Finding the strain along [010] under uniaxial stress that gives NbW3Mo2 (Amm2) a chosen mean nearest-neighbour distance

At which strain along [010] under uniaxial stress does NbW3Mo2 (Amm2) have a mean nearest-neighbour distance of 2.7332 Å, within 0.0007 Å? Calculations with PET-MAD-S 1.6 in UPET provide the answer. Runs exist for 0, +0.75, +1.5 and +2.25 % and for no other settings, so the question has to be answered on this grid.

The first run, at 0 %, gives 2.7361 Å. Since the first run, made at the end of the range, gave a value that was too high, every setting that could lower it lies on the same side. We take +1.5 % next and find 2.7281 Å. A straight line through the last two runs reaches the target at about +0.54 %. The nearest setting available is +0.75 %, which gives 2.7332 Å. Since this lies within the tolerance, no further runs are needed. In total the search took three runs.